**Search over biaxial strain in the (111) plane for a set volume per atom in Si (diamond)**

This search looks for the biaxial strain in the (111) plane giving Si (diamond) a volume per atom of 19.64 Å³, with a tolerance of 0.06 Å³. Each run is a PBEsol calculation in CP2K. For reference, the available settings are -2, -1, 0, +1 and +2 %, and no others.

First run at 0 %: 20.26 Å³.

Because stretching a crystal usually gives it more volume, and the current value is too high, −2 % is the setting to try next. It gives 19.63 Å³.

Inside the tolerance, so no further runs are needed. Two runs in all.